## Finding the strain along [1-100] under uniaxial stress that gives ZnS (R3m) a target mean nearest-neighbour distance

The task is to find the strain along [1-100] under uniaxial stress at which ZnS (R3m) has a mean nearest-neighbour distance of 2.295 Å, to within 0.001 Å. The calculations use PET-OMAD-S in UPET. We can only run the calculation at the following settings: -4.5, -3, -1.5 and 0 %.

We begin with 0 %, which gives 2.319 Å. The current value is too high, and since stretching a crystal usually moves its atoms apart, we choose -1.5 % for the next run. It yields 2.310 Å.

A linear estimate from the last two runs puts the target near -4.0 %. We run at -4.5 %, the closest available setting, and get 2.295 Å. This matches the target of 2.295 Å within the tolerance, so the search stops after three runs.

All the runs above appear in the table below, in the order in which they were performed.

| strain (%) | mean nearest-neighbour distance (Å) |
|---|---|
| 0 | 2.319 |
| -1.5 | 2.310 |
| -4.5 | 2.295 |